### Crystals of space group I-42d: crystal with a given minimum direct gap

Target: a minimum direct gap of 5.734 eV within 0.070 eV. Candidates: 10 crystals of space group I-42d. Calculations: LDA, VASP, one at a time. All structures were first relaxed with r2SCAN.

Each candidate, with its mean atomic mass, which is already known:

| candidate | mean atomic mass (u) |
|---|---|
| Ge2SiN4 | 32.8 |
| MgSiAs2 | 50.6 |
| LiGaSe2 | 58.7 |
| LiYS2 | 40.0 |
| GaCuS2 | 49.3 |
| SiO2 | 20.0 |
| LiInS2 | 46.5 |
| ScCuTe2 | 90.9 |
| YCuTe2 | 101.9 |
| ZnSiP2 | 38.9 |

The choice is guided by earlier results for crystals of space group I-42d, in which those with a higher mean atomic mass mostly have a smaller minimum direct gap.

First, Ge2SiN4. Result: 2.777 eV. Too low, so a crystal with a lower mean atomic mass is next: SiO2, with mean atomic mass 20.0 u. It gives 5.707 eV. The target is 5.734 eV, and this crystal meets it. Total: two runs.